# Searching among crystals that contain titanium for a crystal with a chosen minimum direct gap

Which of 10 crystals that contain titanium has a minimum direct gap of 1.824 eV, to within 0.070 eV? The minimum direct gap is calculated for one candidate after another with PBEsol in GPAW 26.7.0.

Each candidate's mean nearest-neighbour distance, taken from earlier calculations, appears in the following table.

| candidate | structure | mean nearest-neighbour distance (Å) |
|---|---|---|
| Sr3HfTi2O9 | P-3m1 | 2.1181 |
| BaTiSi3O9 | P-6c2 | 1.7361 |
| TiNiGe | half-Heusler | 2.4226 |
| BaSrTi2O6 | Fm-3m | 2.1345 |
| TiGe2O6 | C2/c | 1.7754 |
| TiCdAs2 | R3m | 2.4600 |
| SrTi2PbO6 | Pmm2 | 2.0268 |
| Ba3TiSn2O9 | P4/mmm | 2.1846 |
| TiWO5 | Pm | 1.8744 |
| TiSnPb2O6 | I4mm | 2.0730 |

For crystals that contain titanium, earlier results indicate that minimum direct gap mostly falls where mean nearest-neighbour distance is larger. The search uses this to pick candidates. A first calculation on TiGe2O6 yields 3.193 eV. Too high. Next is Ba3TiSn2O9, whose mean nearest-neighbour distance of 2.1846 Å is larger, with a result of 1.802 eV. The search is complete after two runs, since this crystal meets the target.